**Finding the wanted minimum direct gap among crystals that contain caesium**

Among 13 crystals that contain caesium, I look for one with a minimum direct gap of 3.09 eV, within 0.20 eV, calculating one candidate at a time with HSE06@PBE in GPAW. I relaxed the crystal structures beforehand with PBEsol, a different method from the one behind these values.

The mean atomic mass is known for all candidates, as listed below.

```
candidate,mean atomic mass (u)
Cs3Bi2Br9 (P-3m1),109.70
CsKH2F4 (I422),31.25
Cs2IBrO6 (Cm),56.86
Cs3CdCl5 (I4/mcm),76.49
CsReO4 (I4_1/amd),63.85
CsAu3O2 (P-3m1),125.97
CsClO3 (R3m),43.27
CsSnI3 (cubic perovskite),126.46
CsAgF2 (P4/mmm),69.69
CsCdN3O6 (R3),34.85
Cs2NaYCl6 (Fm-3m),59.04
Cs2NaLaCl6 (Fm-3m),64.04
Cs2TaNbO6 (P4/mmm),63.57
```

I let earlier results for crystals that contain caesium guide the choice. In those, the minimum direct gap is mostly smaller where the mean atomic mass is higher. CsKH2F4 goes first, at 8.62 eV. Too high, so I move to a higher mean atomic mass. Cs3Bi2Br9 has 109.70 u and comes out at 3.13 eV. This meets the target 3.09 eV within the tolerance, and the search ends with this crystal.